In this example we had 12 crystals that contain bismuth and wanted to find one with a formation energy of -0.237 eV/atom, within 0.030 eV/atom. We calculated the formation energy with rev-vdW-DF2 in VASP, one candidate at a time.

The mean atomic mass of each candidate was known beforehand and is listed below.

```
candidate	mean atomic mass (u)
Bi2Sb2TeSe3S2 (Cm)	109
Ge2Bi2O5 (P-3m1)	71
BiSbS4 (P1)	76
CaZnGeBi2 (P-6m2)	119
K4BiAsO5 (Amm2)	47
BiSbTe2Se (P2/m)	133
Ge2BiSb3S8 (R3m)	70
BiSbTe3 (R3m)	143
Ge2BiSbTe5 (R3m)	124
GaBiTeSe2 (Cm)	113
Bi2TeSe (P3m1)	156
Bi4Te3O3 (R3m)	127
```

Our choice was guided by earlier results for crystals that contain bismuth. In those, a higher mean atomic mass had mostly come with a higher formation energy.

1. The first candidate was Ge2BiSb3S8, and its formation energy came out as -0.347 eV/atom.
2. Since the value was too low, the next candidate needed a higher mean atomic mass. We took BiSbS4 (76 u), which gave -0.382 eV/atom.
3. The calculation for BiSbS4 moved away from the target. This went against the rule of thumb, so the mean atomic mass did not tell the whole story. The search continued. Since the value was too low, the next candidate needed a higher mean atomic mass. We took Bi2Sb2TeSe3S2 (109 u), which gave -0.299 eV/atom.
4. Using a linear estimate from the last two results, we expected the target at a mean atomic mass of about 134 u. Among the remaining candidates, BiSbTe2Se was nearest, at 133 u. It gave -0.239 eV/atom.

Its result fell within the tolerance of the target, and we ended the search after four runs.